This section looks for one among 11 films that contain carbon with a work function of 3.934 eV, within 0.060 eV. Candidates are calculated one at a time with PBE in VASP.

For each candidate, the mean nearest-neighbour distance is already known from earlier calculations. The following table gives these values.

```
candidate      crystal structure                     film  mean nearest-neighbour distance (Å)
SiC(11-20)                  P3m1                    7.7 Å                               1.7340
TiC(110)               rock salt                   12.3 Å                               2.1136
Hf4CN(100)                  Cmmm                   11.4 Å                               2.2352
Hf4CN3(010)                 C2/m                    4.8 Å                               2.2169
ZrTa2C3(001)                   –  13 Å, Zr at the surface                               2.2358
TaNb2C3(001)                Immm                   14.3 Å                               2.1872
Ti3CN2(100)               P2_1/m                    5.2 Å                               1.9347
Zr2HfCN2(001)               Immm                    4.9 Å                               2.2346
ZrCS(010)                   C2/m                    3.6 Å                               2.0162
Nb3CN2(010)                 Immm                    8.9 Å                               2.1598
MoC(11-20)               WC type                   10.2 Å                               2.1390
```

Earlier results for films that contain carbon show that those with a larger mean nearest-neighbour distance mostly have a smaller work function. This guides the choice.

The first calculation is for TaNb2C3(001). Its work function is 3.828 eV. The value is too low. So the search moves to a smaller mean nearest-neighbour distance. The next candidate is Nb3CN2(010) (2.1598 Å), which gives 3.292 eV. Against the rule of thumb, Nb3CN2(010) moved the result away from the target. So the mean nearest-neighbour distance is only a rough guide. The search goes on. As the value is below the target, ZrCS(010) is chosen next for its smaller mean nearest-neighbour distance of 2.0162 Å. It yields 4.696 eV. A straight line through the last two results puts the target at a mean nearest-neighbour distance of about 2.0941 Å. Of the candidates left, TiC(110) comes nearest, at 2.1136 Å. It gives 3.907 eV. This is the crystal that was looked for. The search ends here.